### Share of Sb replaced by As needed for a given mean nearest-neighbour distance in AlB4Sb5 (Imm2)

The aim is to find the share of Sb replaced by As at which AlB4Sb5 (Imm2) has a mean nearest-neighbour distance of 2.1232 Å, within 0.0050 Å. Method: PET-OMAD-S in UPET 0.3.1. Calculations can be done at 0, 40, 60, 80 and 100 % and at no other setting.

First run: 60 %, result 2.1636 Å. Too high. One point gives no direction, so the next run is at 80 %, with 2.1239 Å. That result is close enough to 2.1232 Å. The search stops after two runs.